# Finding a suitable defect formation energy among point defects in crystals that contain scandium

Among 9 point defects in crystals that contain scandium, we search for one whose defect formation energy equals 2.773 eV to within 0.300 eV. Each candidate is calculated in turn with PET-OMat-S in UPET.

Earlier calculations give the outward shift of the neighbours of each candidate, as listed in the following table.

```
candidate   crystal structure                                               defect  mean outward shift of neighbours (Å)
ScTaRu2Si2             Pmn2_1                  Ru-on-Ta antisite, cell of 24 atoms                                 -0.03
ScPd3              Cu3Au type                  Pd-on-Sc antisite, cell of 32 atoms                                 -0.02
ScAlGa2O6                  R3                         Sc vacancy, cell of 39 atoms                                  0.13
Sc6InN7                  Immm    In-on-Sc antisite (site 3 of 3), cell of 28 atoms                                  0.06
YScAl2N4                 P2/m                          Y vacancy, cell of 31 atoms                                  0.04
ScAl2GaN4                  Pm  N vacancy (next to 3 Al and 1 Ga), cell of 31 atoms                                  0.04
ScAl3Ga2N6                 Cm            N vacancy (site 2 of 6), cell of 35 atoms                                  0.01
Sc3InN4                P4/mmm           N vacancy (next to 6 Sc), cell of 31 atoms                                  0.07
Sc3Ga2N5                 C2/m            N vacancy (site 3 of 3), cell of 29 atoms                                  0.00
```

Within point defects in crystals that contain scandium, earlier results link a larger outward shift of the neighbours to a higher defect formation energy in most cases, which offers a guide for the search. The search starts with the In-on-Sc antisite in Sc6InN7, whose defect formation energy is found to be 4.572 eV. Being above the target, this result leads us to the Y vacancy in YScAl2N4, which has a smaller outward shift of the neighbours of 0.04 Å. The calculation returns 7.344 eV. The value for the Y vacancy in YScAl2N4 went away from the target rather than toward it. Clearly the outward shift of the neighbours is not the whole story, and the search continues. Since the value is too high, we move to a crystal with a smaller outward shift of the neighbours, namely the Pd-on-Sc antisite in ScPd3 at -0.02 Å. Its result is -0.110 eV. Drawing a straight line through the two most recent results, the target corresponds to an outward shift of the neighbours of roughly 0.00 Å. Of the candidates left, the N vacancy in Sc3Ga2N5 (0.00 Å) is nearest, and its result is 2.919 eV. This crystal is therefore the one being looked for, and the search stops.